Suppose we need a longitudinal speed of sound of 9.4 km/s, within 0.3 km/s, and have 13 crystals with the rock-salt structure to choose from. Using PET-OMat-S in UPET, we calculate the longitudinal speed of sound of one candidate after another.

We start from the mean nearest-neighbour distance values of the candidates, which come from earlier calculations:

| candidate | mean nearest-neighbour distance (Å) |
|---|---|
| NaBr | 3.0184 |
| AlP | 2.5313 |
| TmN | 2.4062 |
| HfP | 2.6181 |
| AlAs | 2.6543 |
| YSe | 2.8845 |
| TiN | 2.1271 |
| ZrB | 2.4527 |
| LaBi | 3.3312 |
| ScSb | 2.9467 |
| SnBi | 3.1774 |
| AlN | 2.0342 |
| SnAs | 2.8983 |

Among crystals with the rock-salt structure, a larger mean nearest-neighbour distance mostly goes with a lower longitudinal speed of sound, according to earlier results. This helps us choose.

We start with NaBr. Its longitudinal speed of sound comes out as 3.4 km/s. That is too low, so the next crystal should have a smaller mean nearest-neighbour distance: AlN, with 2.0342 Å. It gives 10.9 km/s. Draw a straight line through the last two results: it reaches the target at a mean nearest-neighbour distance of about 2.2310 Å. Among those left, TiN with 2.1271 Å is nearest. Its result is 9.5 km/s. That matches 9.4 km/s closely enough, and we have found our crystal.